The aim here is to find the pressure that gives Ag6AsPO8 (P23) a change in volume per atom of -3.569 %, within 0.400 %. I ran the calculations with PBEsol in VASP. The settings are limited to 4, 8, 12 and 16 GPa, so any run has to use one of them.

At 8 GPa, the first run gave -6.837 %. The value is too low, and one run alone does not show the direction. A second run at 16 GPa gave -11.553 %. Drawing a straight line through the last two results, I expected the target near 2.5 GPa. The closest setting I could use was 4 GPa, which gave -3.795 %. Since this lies within the tolerance, no further runs were needed. The search took three runs in total.